**LaCd (CsCl type): setting the elastic constant C11 by pressure**

Goal: find the pressure at which LaCd (CsCl type) has an elastic constant C11 of 66.02 GPa within 0.50 GPa, using PBEsol calculations in VASP 6.6.1. At settings other than 0, 1, 2 and 3 GPa, no runs can be done.

With 0 GPa as the starting point, the value is 59.33 GPa.

With the first run at a limit of the range and its value too low, the remaining choices all lie on one side. The run at 2 GPa yields 65.87 GPa. The target of 66.02 GPa is met within the tolerance, and the search is complete after two runs.